## Finding the shear strain between [001] and [100] that gives Zn7Se2S5 (I-4m2) a target mean nearest-neighbour distance

You vary the shear strain between [001] and [100] for Zn7Se2S5 (I-4m2) until its mean nearest-neighbour distance comes to 2.368 Å within 0.001 Å. The calculations run in LAMMPS with Stillinger-Weber. Only the settings 0, +1.12, +2.25 and +3.38 % are available for runs.

A first calculation at +2.25 % gives 2.362 Å. The result falls short of the target. A second run at +3.38 % shows the direction and gives 2.359 Å.

The last two runs, joined by a straight line, suggest about 0.0 %. The closest available choice is 0 %, and it yields 2.368 Å. That meets the target within the tolerance. The search ends here, after three runs.